Using SevenNet 0.13.0 with SevenNet-0, we change the pressure for BeAl (WC type) until its volume per atom lies within 0.03 Å³ of 12.53 Å³. You can run the calculation at 0, 2, 4, 6 and 8 GPa, but at no other setting.

At 0 GPa, the first result is 12.73 Å³. The current result is too high. Because pressure lowers the volume per atom, the step goes to 2 GPa. It gives 12.55 Å³. The result is close enough to 12.53 Å³, and the search ends here.